The aim here is to find the share of In replaced by Al at which GaIn2Sb2P (I-4m2) has a volume per atom of 28.74 Å³, to within 0.20 Å³, using r2SCAN in the unnamed code. Runs can be carried out at 0, 25, 50, 75 and 100 % but not in between or beyond these settings.

At 100 %, the starting point, the result is 25.99 Å³. Next came 75 %, which gave 26.86 Å³. It was chosen because the first run, made at the outermost setting, had produced a value that was too low, leaving only the settings on one side. From a linear estimate based on the last two runs, the target lies at about 21 %. Running at 25 %, the nearest available setting, yields 28.75 Å³. This is close enough to the target of 28.74 Å³, within the tolerance, and the search ends after three runs.